Target: a density of 8.20 g/cm³ for LiTa2AgO6 (R3), within 0.02 g/cm³. Variable: biaxial strain in the (0001) plane. Method: PBE in VASP 6.6.1. Only the settings -3, -2, -1 and 0 % are accessible to the calculations.

The search starts at 0 %, which gives 8.00 g/cm³. So far the result is too low. It is known that stretching a crystal usually lowers its density. The next setting is therefore −1 %, and it yields 8.11 g/cm³. A straight line through the last two runs reaches the target at about −1.8 %. The nearest available setting is −2 %, which gives 8.21 g/cm³. This meets the target of 8.20 g/cm³ within the tolerance, and the search is complete after three runs.